**Al3B4N7 (Cm): adjusting pressure to reach a chosen band gap**

Goal: find the pressure at which the band gap of Al3B4N7 (Cm) reaches 2.427 eV, within 0.040 eV. We run LDA calculations in SIESTA. The structures come from an earlier relaxation with r2SCAN+rVV10, a different method from the one used here. The setup allows runs at 0, 2, 4, 6 and 8 GPa and at no other settings.

The run at 8 GPa gives 2.132 eV. The first run sits at an end of the available settings and comes out too low. That leaves settings on one side only. Next is 4 GPa, which gives 2.450 eV. That lies close enough to 2.427 eV, and the search ends after two runs.